The aim was to find the biaxial strain in the (001) plane at which the density of Ti5Se4 (I4/m) reached 5.602 g/cm³, within 0.010 g/cm³. This was done with r2SCAN calculations in the unnamed plane-wave code. Runs could be performed only at -1.5, -0.75, 0, +0.75 and +1.5 %.

Starting at 0 %, the first result was 5.628 g/cm³. The value so far was too high. Since stretching a crystal usually lowers its density, the next run used +0.75 %, which gave 5.569 g/cm³. Although the target of 5.602 g/cm³ fell between the results for the neighbouring settings 0 % and +0.75 %, both missed it by more than the tolerance. The best of them was 0 %, which gave 5.628 g/cm³. A linear estimate put the target at about +0.33 %.